The question is which of 16 films with (110) faces has a surface energy of 2.028 J/m², to within 0.070 J/m². The surface energy is calculated for one candidate at a time with PBE in VASP.

From earlier work, the mean nearest-neighbour distance of each candidate is as follows.

```
candidate      crystal structure    film  mean nearest-neighbour distance (Å)
TiSnO4(110)               I4_1md   9.5 Å                                 1.92
Nb3ZnNi(110)                I4mm   7.0 Å                                 2.65
KHg2(110)                   Imma   9.0 Å                                 3.30
Fe2PdPt(110)              P4/mmm   7.7 Å                                 2.62
Na3Sb(110)                 Fm-3m  10.7 Å                                 3.14
InSb(110)            zinc blende   7.0 Å                                 2.87
EuMg(110)              CsCl type  11.3 Å                                 3.39
GaBi(110)            zinc blende   4.6 Å                                 2.75
ZrHfC2(110)               P4/mmm   4.7 Å                                 2.21
TiCo2Sn(110)             Heusler   6.5 Å                                 2.52
TiAlAgRu(110)              F-43m   6.6 Å                                 2.63
SiSnC2(110)                I-42d   8.4 Å                                 1.93
MgO(110)             zinc blende   6.5 Å                                 1.92
HfC(110)             zinc blende   5.4 Å                                 2.12
MgSe(110)              rock salt   9.7 Å                                 2.66
SrCa(110)                 P4/mmm  11.5 Å                                 3.98
```

The choice is steered by earlier results for films with (110) faces, in which mean nearest-neighbour distance and surface energy mostly move in opposite directions, a larger mean nearest-neighbour distance going with a lower surface energy.

1. We begin with TiAlAgRu(110). Its surface energy is calculated as 1.509 J/m².
2. Too low. Moving to a smaller mean nearest-neighbour distance, we try HfC(110) (2.12 Å), which gives 1.992 J/m².

That matches the target of 2.028 J/m². Search closed after two runs.